Target: a density of 6.78 g/cm³, within 0.30 g/cm³, among 15 crystals of the NiAs type. Calculations run one candidate at a time, with PBEsol in VASP 6.6.1. Known mean atomic mass of each candidate:

| candidate | mean atomic mass (u) |
|---|---|
| ZnS | 48.72 |
| PbTe | 167.40 |
| PdS | 69.24 |
| ZrSi | 59.65 |
| SbTe | 124.68 |
| TiGe | 60.25 |
| CoSb | 90.35 |
| AuSn | 157.84 |
| CuAu | 130.26 |
| ZnIr | 128.80 |
| CrAs | 63.46 |
| AlAs | 50.95 |
| CrS | 42.03 |
| FeAs | 65.38 |
| LiB | 8.88 |

Among crystals of the NiAs type, a higher mean atomic mass has mostly gone with a higher density in earlier results, so that guides which candidate to try.

CuAu is calculated first and gives 12.94 g/cm³.

The value lies above the target. A lower mean atomic mass is called for, and CrS, at 42.03 u, gives 5.23 g/cm³.

A straight line through the last two results puts the target at a mean atomic mass of about 59.77 u. Of those left, ZrSi comes nearest (59.65 u) and gives 4.93 g/cm³.

The result for ZrSi moved away from the target, against the rule of thumb, so the mean atomic mass is not all that counts. The search goes on. Since the value is too low, CoSb is tried next for its higher mean atomic mass of 90.35 u. It gives 9.26 g/cm³.

Following a straight line through the last two results, a mean atomic mass of about 72.77 u should fit. PdS, with 69.24 u, is the nearest remaining and gives 7.31 g/cm³.

Linear estimate from the last two results: a mean atomic mass of about 63.50 u. Next is CrAs (63.46 u), the closest left, with 6.88 g/cm³.

That matches the target of 6.78 g/cm³ within the tolerance. Search done after six runs.